We look for the pressure that brings the mean nearest-neighbour distance of ScAgO3 (P6_3cm) to 2.058 Å (tolerance 0.001 Å), calculating with PBE in VASP 6.6.1. Only the settings 0, 2, 4 and 8 GPa are available for runs.

The search begins at 0 GPa, with a result of 2.064 Å.

So far the result is too high. It is known that pressure usually brings the atoms closer together, so 2 GPa is the next setting to try. It gives 2.058 Å.

The result lies within the tolerance, and the search ends after two runs.